For AlGaIn4As6 (Cm), the share of As replaced by P giving a lattice parameter a of 18.515 Å within 0.040 Å is located with PBE calculations in VASP 6.6.1. The settings available for runs are limited to 0, 16.7, 66.7, 83.3 and 100 %.

The first run, at 83.3 %, gives 18.042 Å. Since the result is too low and one run does not show the direction, 66.7 % is tried next. The result is 18.166 Å. A straight line through the last two runs reaches the target at about 20 %. The nearest available setting is 16.7 %, which gives 18.515 Å. This result lies within the tolerance of the target value, so no further runs were made.